We want to find the pressure at which LiZnAuSn (F-43m) has a Fermi velocity of 10.77 ×10⁵ m/s, to within 0.01 ×10⁵ m/s. The calculations use WC in Elk 10.4.9. The crystal structures had been relaxed beforehand, using r2SCAN. Only the settings 0, 1.5, 3, 4.5 and 6 GPa can actually be computed here.

Starting at 0 GPa, we obtain 10.44 ×10⁵ m/s. We started at the edge of the range and landed too low. From here the search can only go one way, so we try 3 GPa. This gives 10.65 ×10⁵ m/s. From a linear estimate, the target should lie near 4.7 GPa. The closest setting available is 4.5 GPa, giving 10.74 ×10⁵ m/s. That step went the right way but not far enough, so we go further, to 6 GPa. It gives 10.77 ×10⁵ m/s. That is within the tolerance, so the search ends here after four runs.